### Finding the thickness of a film with (110) faces that gives CsCl (rock salt) the band gap we want

So, for CsCl (rock salt): which thickness of a film with (110) faces brings its band gap to 4.177 eV, to within 0.006 eV? We'll work it out with PBEsol, using VASP. For the structures, we started from ones relaxed with PBE. Keep in mind that the choices are 7.5, 12.5, 17.5 and 22.5 Å. We can't do a run at any other setting.

The first run, at 12.5 Å, gives 4.125 eV. We're under the target. To see which way things go, we try 17.5 Å, and that gives 4.176 eV. That lands inside the tolerance around the target of 4.177 eV, so we stop.